This search goes through 10 crystals that contain oxygen to find a density of states near the Fermi level of 0.504 states/eV per atom within 0.008 states/eV per atom. The calculations use vdW-DF2 in SIESTA, one candidate at a time. Structure relaxation had been done separately with PBE.

The table gives the known mean atomic mass for every candidate.

| candidate | structure | mean atomic mass (u) |
|---|---|---|
| La2SnO4 | I4/mmm | 65.79 |
| La2NiO4 | I4/mmm | 57.22 |
| La2CoO4 | I4/mmm | 57.25 |
| La2CrO4 | I4/mmm | 56.26 |
| YTiO3 | R-3c | 36.95 |
| RbTiSeO | Pmm2 | 57.08 |
| KTiSeO | Pmm2 | 45.48 |
| TiVO4 | Cmmm | 27.13 |
| VO2 | P4_2/mnm | 27.65 |
| HfIn2CdO6 | P-6m2 | 61.65 |

Among crystals that contain oxygen, a higher mean atomic mass mostly goes with a lower density of states near the Fermi level. This is known from earlier results. We use it to choose the next candidate.

The first calculation, for La2NiO4, gives 0.293 states/eV per atom.

The result is below the target. A lower mean atomic mass is chosen next: VO2, with 27.65 u, which gives 0.505 states/eV per atom.

This crystal is the one that was sought. Its value matches the target of 0.504 states/eV per atom within the tolerance.